### Which of the crystals of space group P4/mmm reaches a chosen shear modulus

This section searches 12 crystals of space group P4/mmm for a shear modulus of 81.1 GPa, with a tolerance of 2.0 GPa. We compute the shear modulus of one candidate after another with SevenNet-l3i5 in SevenNet.

The starting point is the formation energy of each candidate, which earlier calculations supply as follows.

```json
[
  {"candidate": "RbLaZr2O6", "formation energy (eV/atom)": -3.113},
  {"candidate": "TiCo2RuSi8", "formation energy (eV/atom)": -0.394},
  {"candidate": "TaAl2Cu", "formation energy (eV/atom)": -0.256},
  {"candidate": "BaCaZr2O6", "formation energy (eV/atom)": -3.147},
  {"candidate": "HfNbNi2", "formation energy (eV/atom)": -0.283},
  {"candidate": "Ni5GeAs", "formation energy (eV/atom)": -0.269},
  {"candidate": "SrCaRu2O6", "formation energy (eV/atom)": -1.692},
  {"candidate": "Sc2TiAlO6", "formation energy (eV/atom)": -2.743},
  {"candidate": "KRu2BiO6", "formation energy (eV/atom)": -1.025},
  {"candidate": "Pb2SeS", "formation energy (eV/atom)": -0.546},
  {"candidate": "La2ScAlO6", "formation energy (eV/atom)": -3.305},
  {"candidate": "Mg2ZrSnO6", "formation energy (eV/atom)": -1.953}
]
```

The choice of the next candidate follows a trend seen in earlier results for crystals of space group P4/mmm: a higher formation energy mostly comes with a lower shear modulus. A first calculation, for La2ScAlO6, returns 95.6 GPa. The value lies above the target. We therefore choose Sc2TiAlO6, with a higher formation energy of −2.743 eV/atom, and obtain 81.9 GPa. The result meets the target of 81.1 GPa, so this crystal is the one sought.